**Screening crystals of space group P-6m2 by density of states near the Fermi level**

Which of 11 crystals of space group P-6m2 has a density of states near the Fermi level of 0.44 states/eV per atom, within 0.02 states/eV per atom? We calculate the density of states near the Fermi level with MS2 in VASP, one candidate at a time. Structure relaxation precedes these calculations and uses r2SCAN. The mean atomic mass of every candidate is already known:

```
candidate  mean atomic mass (u)
ZnAl2GeO6                    29
Co4NiGe                      61
TaNbC2                       74
Sc2TlP3                      65
Pt4SiGe                     147
Ni4SiGe                      56
TaVC2                        64
Sc2GaP3                      42
Sc2AlP3                      35
ZnGa2GeO6                    37
Sc2InP3                      50
```

Among crystals of space group P-6m2, earlier results show that a higher mean atomic mass mostly goes with a higher density of states near the Fermi level. This guides the choice.

1. The search begins with Sc2TlP3, whose density of states near the Fermi level is 0.27 states/eV per atom.
2. The value is too low. Next comes TaNbC2, with a higher mean atomic mass of 74 u, and it gives 0.44 states/eV per atom.

This crystal is the one the search looks for, and the search ends after two runs.